At which biaxial strain in the (0001) plane does the mean nearest-neighbour distance of AlN (wurtzite) equal 1.9129 Å, within 0.0020 Å? PBE calculations in VASP 6.6.1 are used to answer this. Runs are available at -2, -1, 0, +1 and +2 % and at no intermediate or further settings.

At 0 %, the first calculation gives 1.9016 Å.

It is known that stretching a crystal usually moves its atoms apart. With the current value too low, this points to +1 % as the next setting. The run gave 1.9136 Å.

Since this is close enough to 1.9129 Å, the search is complete.